Question: which of 8 crystals that contain platinum reaches a mean nearest-neighbour distance of 2.5009 Å, to within 0.0090 Å? Candidates are run one after another with SevenNet-l3i5 in SevenNet. The table below gives the known mean atomic mass of each candidate.

| candidate | structure | mean atomic mass (u) |
|---|---|---|
| CoCuPt | P3m1 | 105.85 |
| AlAgPtRu2 | I4mm | 106.41 |
| PtW | R-3m | 189.46 |
| Co2CuPt | P2/m | 94.12 |
| PtSn3Se2S6 | C2 | 75.13 |
| NiPtS2 | Pmmm | 79.47 |
| Pt2SeS | P4/mmm | 125.30 |
| NiPt3Si2Ge2 | Pm | 105.67 |

In earlier results for crystals that contain platinum, the ones with a higher mean atomic mass have mostly had a larger mean nearest-neighbour distance too. We use this to pick the next candidate.

A first calculation for PtW gives a mean nearest-neighbour distance of 2.8131 Å.

Since that is too high, we pick Pt2SeS, whose mean atomic mass is lower at 125.30 u. Its result is 2.5916 Å.

The last two results, joined by a straight line, point to a mean atomic mass near 99.03 u. Of the remaining crystals, Co2CuPt fits best (94.12 u). Its result is 2.5626 Å.

Too high. We move to a lower mean atomic mass and try NiPtS2 (79.47 u), which gives 2.2328 Å.

We stopped here without finding a suitable crystal. Judging by the data collected and the rule that guided the choices, a mean atomic mass from 79.47 u to 94.12 u is what's needed. None of the candidates not yet computed sits in that window. The best we got was 2.5626 Å, for Co2CuPt.